We look for the pressure that brings the volume per atom of Si3N4 (P6_3/m) to 10.476 Å³ within 0.020 Å³, using PET-OMat-S in UPET 0.3.1. Runs are possible at 0, 3, 6 and 9 GPa, and at no other setting.

We begin with 0 GPa. The result is 10.616 Å³.

The current result is too high. We use the fact that pressure lowers the volume per atom and choose 6 GPa as the next setting. This run gives 10.357 Å³.

The last two runs, joined by a straight line, reach the target near 3.2 GPa. The run at 3 GPa, the nearest setting, returns 10.483 Å³.

That is close enough to the target 10.476 Å³, and the search ends. It takes three runs in total.